This search covers 12 crystals of two elements. The goal is a density of 11.8 g/cm³, within 0.5 g/cm³. Candidates are calculated one at a time with PBE in VASP. The following table gives the known mean atomic mass of every candidate.

| candidate | mean atomic mass (u) |
|---|---|
| TaH4 (P-3m1) | 37 |
| Rh3Te (Cu3Au type) | 109 |
| Ge2Sb (antifluorite) | 89 |
| Li2O (I4/mmm) | 10 |
| AlCu6 (Fm-3m) | 58 |
| HfH8 (I4/mmm) | 21 |
| Li3H2 (P3) | 5 |
| NiO (Cmcm) | 37 |
| TaV (CsCl type) | 116 |
| W5C (P-3m1) | 155 |
| Sn3C2 (Pm-3m) | 76 |
| ZnW (Fd-3m) | 125 |

Earlier data on crystals of two elements help here. In these, the density is mostly higher where the mean atomic mass is higher. This tells us which candidate to try. The first calculation is for Ge2Sb. It gives 5.6 g/cm³. The last result is too low. We therefore try ZnW, whose mean atomic mass of 125 u is higher. This gives 13.4 g/cm³. A linear estimate from the last two results points to a mean atomic mass near 118 u. The closest remaining candidate is TaV (116 u). The result is 12.1 g/cm³. The result is close enough to the target. This crystal is the answer.